The aim is to find the biaxial strain in the (0001) plane that gives Ga2TeSe (R3m) a density of 5.292 g/cm³, within 0.008 g/cm³. This is worked out with a series of calculations using r2SCAN+D3(BJ) in GPAW. Runs are possible at -2.25, -1.5, -0.75 and 0 %, and at no other settings.

To begin with, a run at −2.25 % gives 5.399 g/cm³. With the current value too high, we can use a simple physical fact. Stretching a crystal usually lowers its density. Following this, the search moves to −1.5 % and obtains 5.342 g/cm³. A straight line through the last two runs reaches the target at about −0.84 %. The nearest available setting is −0.75 %, which gives 5.287 g/cm³. At −0.75 % the value is 5.287 g/cm³, close enough to 5.292 g/cm³. The search took three runs.